Finding the pressure at which Ti2Ag (I4/mmm) reaches a target lattice parameter a

Calculations with LDA in SIESTA are used to find the pressure at which the lattice parameter a of Ti2Ag (I4/mmm) equals 2.83 Å to within 0.01 Å. Within this work, runs are possible at 0, 1.5, 3 and 4.5 GPa and at no other settings.

With 0 GPa as the first setting, the result is 2.88 Å. It is known that pressure usually shortens the lattice parameters. With the present value too high, the next run therefore uses 3 GPa, which yields 2.85 Å.

According to a linear estimate from the last two runs, the target lies near 5.0 GPa. The closest available setting, 4.5 GPa, gives 2.83 Å. This is within the tolerance, so the search ends here.